This section searches 13 crystals that contain carbon for a mean nearest-neighbour distance of 1.972 Å, with a tolerance of 0.030 Å. The mean nearest-neighbour distance of each candidate is computed in turn with MACE 0.3.16 at the MACE-MPA-0 level. For all candidates the mean atomic mass is known in advance. The values are:

| candidate | structure | mean atomic mass (u) |
|---|---|---|
| Na2MgC2O6 | R-3 | 17.30 |
| Zr4HfCN4 | R3m | 61.14 |
| Hf5C2N3 | I4/mmm | 95.85 |
| TiTaC2 | Pmmn | 63.21 |
| TiW2Si2C5 | R3m | 53.18 |
| HfNbSiC | R3m | 77.87 |
| InCuC2O6 | R-3 | 29.84 |
| Si3GeC2 | Imm2 | 30.15 |
| HfNbCN | P3m1 | 74.35 |
| GePb2C | P-4m2 | 124.76 |
| Hf5TaC4 | P-3m1 | 112.14 |
| Si4Ge3C | Amm2 | 42.78 |
| Ta3CN2 | Amm2 | 97.15 |

The choice was guided by earlier results for crystals that contain carbon, in which a higher mean atomic mass mostly comes with a larger mean nearest-neighbour distance.

Hf5C2N3 is calculated first. Its mean nearest-neighbour distance is 2.255 Å. Too high a value calls for a lower mean atomic mass. The next candidate, TiTaC2 with 63.21 u, gives 2.184 Å. Because the result is too high, Si3GeC2 is calculated next, as its mean atomic mass of 30.15 u is lower. It gives 2.001 Å. With this result the search is complete: this crystal is the one required.